The question to be answered is at which biaxial strain in the (100) plane the band gap of Ag2CO3 (P2_1/m) reaches 0.46 eV, within 0.01 eV. It is answered by calculations with PBE in VASP 6.6.1. Before the values were computed, the structures were relaxed with PBEsol. The settings at which a calculation may be performed are restricted to 0, +1.5, +3 and +4.5 %.

First, the calculation is carried out at 0 %. The result is 0.53 eV. The value from the first run, made at a limiting setting, is too high. The search is thus confined to one side, and +1.5 % is tried next, giving 0.50 eV. If the last two points are joined by a straight line, the target is met at roughly +3.5 %. At +3 %, the nearest setting that can be used, the result is 0.45 eV. The result agrees with the target within the tolerance, so the search is stopped after three runs.

In the table that follows, the runs are reproduced in the sequence in which they were carried out.

```
strain (%)	band gap (eV)
0	0.53
1.5	0.50
3	0.45
```